**Locating the thickness of a hydrogen-capped film with (10-10) faces at which SiC (wurtzite) reached the desired ionisation energy**

The question was at which thickness of a hydrogen-capped film with (10-10) faces the ionisation energy of SiC (wurtzite) would reach 5.105 eV, within 0.006 eV. Calculations with r2SCAN in GPAW 26.7.0 were used to answer it. Calculations could be performed at 5.4, 8, 10.7 and 13.4 Å, and at these settings alone.

Starting at 8 Å, the calculation gave 5.159 eV. As the result lay above the target and the direction was not yet known, a second run was made at 13.4 Å. This gave 5.107 eV. The run at 13.4 Å, with 5.107 eV, met the target. In all, two runs had been made.